The question is: what pressure brings the mean nearest-neighbour distance of NaNO3 (R-3c) to 1.4501 Å, to within 0.0020 Å? The calculations use r2SCAN in GPAW 26.7.0. Only the following settings can be used in a run: 0, 2.5, 5 and 7.5 GPa.

We start at 0 GPa. The result is 1.4786 Å. The next run uses 5 GPa and gives 1.4548 Å. This choice follows from two facts: the value so far is too high, and pressure usually brings the atoms closer together.

The direction was right, but the step was too small. A run at 7.5 GPa, further in the same direction, gives 1.4468 Å. Settings 5 GPa and 7.5 GPa bracket the target of 1.4501 Å, yet both results lie outside the tolerance, and no setting exists between them. The best available result is therefore 1.4468 Å, obtained with 7.5 GPa. Drawing a straight line between the two results gives about 6.5 GPa as the point where the target would be reached.